## Finding the biaxial strain in the (0001) plane that gives Hf3Ti2N5 (R-3m) the wanted density

At which biaxial strain in the (0001) plane does Hf3Ti2N5 (R-3m) have a density of 11.006 g/cm³? We accept a deviation of 0.020 g/cm³. The calculations use PBE in VASP. The available settings are -2.4, -1.6, -0.8 and 0 %. No other values can be used.

Run 1 is at 0 %. We get 10.683 g/cm³. With -1.6 % we get 10.895 g/cm³. We chose this setting because the last value was too low and stretching a crystal usually lowers its density.

A linear estimate from the last two runs gives about -2.44 %. The nearest setting available is -2.4 %. There we get 11.004 g/cm³. This is within the tolerance, so the search ends.